Selecting from crystals of space group Cm a crystal with a chosen band gap

Which of 13 crystals of space group Cm reaches a band gap of 2.99 eV, within 0.10 eV, is settled by calculation. With r2SCAN in GPAW, the candidates are treated one at a time. The structures used here are not relaxed with the present method but had been relaxed earlier with PBEsol. The following table lists the known mean atomic mass of every candidate.

| candidate | mean atomic mass (u) |
|---|---|
| Al2In3As3P2 | 68.51 |
| Al4In2As5P | 61.93 |
| AlGaIn4P6 | 61.82 |
| Zr4Si5Ge3 | 60.27 |
| Ga3AlN4 | 36.52 |
| ScZnAu6 | 161.52 |
| Y3Ga2InN6 | 50.42 |
| Al2InAs2P | 58.27 |
| CsGeI2Br | 107.85 |
| Ca2Si2AsP2Br3 | 51.29 |
| Al2Ga3AsP4 | 46.20 |
| AlGa2InO6 | 37.72 |
| TaNb2W3C5 | 88.94 |

The choice is guided by what earlier results show for crystals of space group Cm: a higher mean atomic mass usually comes with a smaller band gap.

The first candidate is TaNb2W3C5, whose band gap comes out as 0.00 eV. Since the value is too low, the next candidate is AlGa2InO6, with a lower mean atomic mass of 37.72 u. Its result is 3.03 eV. This crystal is therefore the one we were looking for.